The task here is to find the pressure that brings the band gap of Mg3Zn4CdO8 (Pm) to 1.580 eV, with a tolerance of 0.009 eV. The answer comes from calculations with PBE using VASP. Calculations are available only at the following settings: 0, 3, 6 and 12 GPa.

The first run, at 6 GPa, gives 1.502 eV.

This lies below the target. To learn which way the value moves, we add a run at 3 GPa, and it gives 1.457 eV.

Taking the last two runs and joining them with a straight line, we expect the target at roughly 11.2 GPa. The closest available setting, 12 GPa, gives 1.581 eV.

The result lies within the tolerance, so no further runs are needed.